Finding the thickness of a film with (10-10) faces that gives MgSc2N (P6_3/mmc) a prescribed surface energy

For MgSc2N (P6_3/mmc), the surface energy depends on the thickness of a film with (10-10) faces. The aim is to find the setting that gives 1.467 J/m² within a tolerance of 0.003 J/m², and r2SCAN calculations in VASP 6.6.1 are used for this. The settings at which a calculation may be performed are restricted to 5.5, 8.3, 11.1 and 13.9 Å.

First, the calculation is carried out at 13.9 Å. The result is 1.475 J/m².

The first run was made at the extreme setting, and the value obtained is too high. Only settings on one side remain, so 11.1 Å is taken next. It gives 1.468 J/m². The result agrees with the target within the tolerance, so the search is stopped after two runs.